The question taken up next concerns Zr2AlRh4Sb (R-3m): which biaxial strain in the (0001) plane gives it a density of states near the Fermi level of 0.357 states/eV per atom, to within 0.006 states/eV per atom? It is settled by calculations with r2SCAN in the unnamed code. Calculations are available at -2, -1, 0, +1 and +2 % and at no other settings.

The search opens with a run at 0 %, which gives 0.379 states/eV per atom. Too high as it stands, the result leaves open which direction to take, so a second calculation follows at -1 %. It yields 0.353 states/eV per atom. This lies within the tolerance of the target, and the search ends after two runs. If the runs are interpolated, the setting for exactly 0.357 states/eV per atom comes out at about -0.85 %.